Among 11 crystals of space group P-3m1 that contain ruthenium, one with a volume per atom of 14.29 Å³ to within 0.20 Å³ is sought. Candidates are calculated one after another, using PBE in VASP.

The mean atomic mass of each candidate is already known and is listed below.

| candidate | mean atomic mass (u) |
|---|---|
| Ru2Mo | 99 |
| Ru3B2 | 65 |
| RuH2Cl | 35 |
| Ir2Ru | 162 |
| Ru2C | 71 |
| Al2Ru3 | 71 |
| Ru2Si2N | 54 |
| Ru2C3 | 48 |
| RuSi4 | 43 |
| IrRu2 | 131 |
| MnRuN2 | 46 |

Among crystals of space group P-3m1 that contain ruthenium, a higher mean atomic mass has in earlier results mostly gone with a larger volume per atom, and the choice is made accordingly.

Starting with MnRuN2, the calculated volume per atom is 9.11 Å³. As the result lies below the target, IrRu2 is chosen next for its higher mean atomic mass of 131 u. It yields 14.02 Å³. The result is too low. The next candidate therefore has a higher mean atomic mass: Ir2Ru, at 162 u, which gives 14.34 Å³. This lies within the tolerance, which identifies this crystal as the one sought.